## Setting the electron affinity of MgSiN2 (I-42d) by adjustment of thickness of a film with (110) faces

For MgSiN2 (I-42d), the thickness of a film with (110) faces is varied until the calculated electron affinity equals 2.410 eV within 0.020 eV. All runs use PBEsol in SIESTA 5.4.2. Calculations are available only at the following settings: 4.9, 8.1, 11.4 and 14.7 Å.

An initial run is made at 4.9 Å and gives 2.866 eV. With the first run at the limit of the range giving too high a value, the remaining settings all lie on one side of it. Of these, 8.1 Å is taken next. The result is 2.642 eV.

The change was in the correct direction but insufficient, so the search continues further to 11.4 Å, where the value is 2.474 eV. The last step went in the right direction but not far enough. The next run, at 14.7 Å, gives 2.415 eV. The result is close enough to the target, and the search stops after four runs.

The table below lists each run described above, in the order performed.

| thickness (Å) | electron affinity (eV) |
|---|---|
| 4.9 | 2.866 |
| 8.1 | 2.642 |
| 11.4 | 2.474 |
| 14.7 | 2.415 |